Using GPAW with PBEsol, we calculate the product of resistivity and mean free path of 10 crystals that contain platinum one at a time, until one reaches 6.88 ×10⁻¹⁶ Ω m² within 0.20 ×10⁻¹⁶ Ω m².

Known values of the Fermi velocity, taken from earlier calculations, are given for all candidates in the table.

| candidate | structure | mean Fermi velocity (×10⁵ m/s) |
|---|---|---|
| CuPt3 | Cu3Au type | 4.0 |
| AlCuPt | P3m1 | 7.0 |
| AgPt3 | Cu3Au type | 4.3 |
| AuPt3 | Cu3Au type | 4.0 |
| Au3Pt | Cu3Au type | 6.7 |
| PtIr | R-3m | 4.9 |
| Al2PtIr | Heusler | 5.2 |
| LiCd2Pt | Heusler | 10.6 |
| PtRh3 | Cu3Au type | 4.1 |
| Ga2PtRh | P4/mmm | 5.5 |

Guiding the search is a trend seen earlier in crystals that contain platinum, whose members with a higher Fermi velocity mostly show a larger product of resistivity and mean free path.

The first candidate is Ga2PtRh, with a product of resistivity and mean free path of 9.94 ×10⁻¹⁶ Ω m².

The value lies above the target. Next is CuPt3, whose Fermi velocity of 4.0 ×10⁵ m/s is lower, and it gives 6.79 ×10⁻¹⁶ Ω m².

This crystal is the one sought, so the search ends after two runs.